**Search for a chosen volume per atom among crystals of space group P-43m**

A volume per atom of 10.88 Å³, within 1.00 Å³, is sought among 12 crystals of space group P-43m. Candidates are calculated one after another with r2SCAN in the unnamed code.

Each candidate's mean atomic mass is known beforehand, as listed below.

| candidate | mean atomic mass (u) |
|---|---|
| Ga3In5Au4 | 130.9 |
| Ga4AsN3 | 49.5 |
| CsK3Na4Se4 | 54.8 |
| In4Bi3Sb | 151.0 |
| Sc3InN4 | 38.2 |
| Li4Zn4As3P | 45.4 |
| Hg4TeS3 | 128.3 |
| Fe7RhRe4Si4 | 84.4 |
| In4As3P | 89.4 |
| InAu4Pd7 | 137.3 |
| ScAl3N4 | 22.7 |
| Na3VTe4 | 78.8 |

For crystals of space group P-43m, earlier results link a higher mean atomic mass with a larger volume per atom in most cases. The choice of the next candidate followed this rule.

1. The first candidate is Ga3In5Au4. Its volume per atom is 22.11 Å³.
2. This exceeds the target. In4As3P is chosen next, since its mean atomic mass of 89.4 u is lower. The result is 27.77 Å³.
3. The value for In4As3P moved away from the target, against expectation. The mean atomic mass is therefore not the whole story. The search goes on. Since the last result was too high, a candidate with a lower mean atomic mass was taken. For Sc3InN4 (38.2 u), 14.70 Å³ was obtained.
4. A linear estimate from the last two results gives a mean atomic mass of about 23.2 u. The closest remaining crystal is ScAl3N4, at 22.7 u. Its result is 11.38 Å³.

The crystal meets the condition. The search took four runs.